For AlIn2Sb2As (P3m1), we look for the biaxial strain in the (0001) plane that gives a mean nearest-neighbour distance of 2.6578 Å within 0.0020 Å, using PET-MAD-S 1.6 calculations in UPET 0.3.1. The setup permits runs at -1.2, 0, +1.2 and +2.4 %. No intermediate or further settings enter the calculation.

The first run, at 0 %, gives 2.6404 Å. So far the value is too low. We know that stretching a crystal usually moves its atoms apart. The next run therefore uses +2.4 % and returns 2.6653 Å.

From a linear estimate through the last two points, the target lies at about +1.7 %. At the nearest setting, +1.2 %, we find 2.6528 Å. Neither +1.2 % nor +2.4 % gives a result within the tolerance, although the target of 2.6578 Å lies between them and no setting exists in between. The closer of the two is +1.2 % with 2.6528 Å. Drawing a straight line between both results, we estimate +1.7 %.